### Finding the biaxial strain in the (001) plane at which TiNbCu4 (F-43m) has the desired mean nearest-neighbour distance

At what biaxial strain in the (001) plane does the mean nearest-neighbour distance of TiNbCu4 (F-43m) reach 2.503 Å, within 0.001 Å? This is determined by calculations with LDA in VASP. The runs are restricted to the settings 0, +1, +2 and +3 %. Intermediate values cannot be computed.

A first run is made at 0 %. It gives 2.522 Å. The first value, obtained at the extreme setting, exceeds the target. Only one side is left open, and the next run, with +1 %, gives 2.515 Å.

By a linear estimate from the last two runs, the target lies near +2.7 %. The closest available setting, +3 %, gives 2.503 Å. The target is 2.503 Å, and this result falls within the tolerance. The search ends after three runs.